Among 9 crystals that contain boron, we look for one with a shear modulus of 97 GPa within 6 GPa. PET-OMAD-S calculations in UPET handle one candidate after the other.

Earlier calculations give the volume per atom of each candidate, listed below.

```
candidate     structure  volume per atom (Å³)
B4SbAs3           P-43m                 14.63
Hf3TaB8          P6/mmm                  9.52
Ti2AlB6            R-3m                  8.40
Al2B4Sb2AsP3         Cm                 16.90
B4SbP3            P-43m                 12.92
ScVB2            Pmn2_1                 10.62
ZrV2B6             R-3m                  8.54
ZrAl2B6            R-3m                  9.20
Al2B4Sb2As3P         Cm                 17.69
```

Earlier results for crystals that contain boron show that those with a larger volume per atom mostly have a lower shear modulus. This guides the choice among the candidates.

1. First, we calculate Hf3TaB8 and obtain 206 GPa.
2. That is too high, so the next candidate has a larger volume per atom: B4SbAs3, at 14.63 Å³. It gives 95 GPa.

This is the crystal the search looks for, so the search stops.